Problem: at which pressure does the volume per atom of LaB6 (Pm-3m) reach 9.90 Å³, to within 0.02 Å³? We answer this with PBEsol calculations in VASP. Keep in mind that calculations are available only at 0, 2, 4, 6 and 8 GPa, so the answer has to be one of these settings.

A first run at 2 GPa gives 9.96 Å³. So far the result is too high. Recall that pressure lowers the volume per atom. Following that, we try 6 GPa next and obtain 9.76 Å³.

A linear estimate from the last two points puts the target near 3.2 GPa. We take the closest setting, 4 GPa, and obtain 9.86 Å³. Between 2 GPa and 4 GPa there is no further setting to try, and neither of them is within the tolerance of the target, which lies between their results. The best we can report is 4 GPa, giving 9.86 Å³. If we draw a straight line between the two results, it crosses 9.90 Å³ near 3.2 GPa.